The question is which thickness of a film with (110) faces gives AgSe (zinc blende) a work function of 5.952 eV, within 0.005 eV. It was answered by calculations with PBEsol in SIESTA. Bear in mind that we can only look at 6.2, 8.3, 10.3 and 12.4 Å, since those are the settings for which runs can be done here.

At 6.2 Å, the starting point, the result is 5.861 eV.

The first run sat at one end of the available settings and its value came out too low. That leaves only the settings on one side, so the next run uses 10.3 Å, which gives 5.952 eV.

The search is finished: the result lies within the tolerance, reached in two runs.